We are looking among 11 films that contain oxygen for one with an electron affinity of 5.836 eV, to within 0.200 eV. Each candidate is calculated separately with PBEsol in the unnamed plane-wave code.

Earlier calculations give the band gap for each candidate, as listed below.

| candidate | crystal structure | film | band gap (eV) |
|---|---|---|---|
| ThSeO(100) | P4/nmm | 8.0 Å | 1.68 |
| PaYO4(110) | I4_1/amd | 5.7 Å | 2.93 |
| Bi2SO2(100) | Pnnm | 3.8 Å | 1.65 |
| BiVO4(100) | P4/nbm | 11.2 Å | 1.71 |
| La2MgMnO6(11-20) | R-3 | 5.5 Å | 0.93 |
| NiWO4(010) | P2/c | 16.9 Å | 0.42 |
| Ga2O3(001) | C2/m | 16.9 Å | 1.10 |
| NaBiO3(11-20) | R-3 | 11.2 Å | 0.92 |
| KClO3(010) | P2_1/m | 14.0 Å | 5.09 |
| Al2SiGeO7(010) | Cm | 11.8 Å | 2.92 |
| ZrSiO4(101) | I4_1/a | 12.9 Å | 3.62 |

Earlier results for films that contain oxygen show that those with a larger band gap mostly have a smaller electron affinity. We use this to guide the choice among the candidates.

First up is ZrSiO4(101), with a result of 2.262 eV. The result is below the target. We move to a smaller band gap and pick NaBiO3(11-20) (0.92 eV), which gives 5.993 eV. That is close enough to 5.836 eV, and this crystal is the one we were after.